Tuning the density of Nb2WMo (Cmm2) by strain along [100] under uniaxial stress

Calculations with PBE, performed in VASP, are used to determine the strain along [100] under uniaxial stress at which the density of Nb2WMo (Cmm2) equals 11.35 g/cm³ to within 0.01 g/cm³. Calculations are available only at the following settings: -0.8, 0, +0.8 and +1.6 %.

The first run, at −0.8 %, gives 11.46 g/cm³.

The result up to this point is too high. Given that stretching a crystal usually lowers its density, the setting +0.8 % is examined next. It gives 11.39 g/cm³.

The last two results, joined by a straight line, point to about +1.71 %. Calculation at the nearest available setting, +1.6 %, returns 11.35 g/cm³.

With this result inside the tolerance, the search is complete after three runs.